The maximum atomic spin moment of MnPtTe2 (Imm2) is to reach 3.906 μB, within 0.010 μB, by choice of the biaxial strain in the (001) plane. Runs use PBE in CP2K 2026.2. The structures used here were relaxed with PBEsol in advance. Runs are possible only at the following settings: 0, +1.2, +2.4 and +3.6 %.

A first run at +3.6 % yields 3.939 μB.

The result of the first run, made at an end of the range, is too high. Only settings on one side are left, and +1.2 % comes next, giving 3.823 μB.

A straight line through the last two runs reaches the target at about +2.9 %. The nearest available setting, +2.4 %, gives 3.879 μB.

The search ends without a match. The results for +2.4 % and +3.6 %, which are neighbours, bracket 3.906 μB, yet both fall outside the tolerance. The closest is +2.4 % at 3.879 μB, and linear interpolation puts the target near +2.9 %.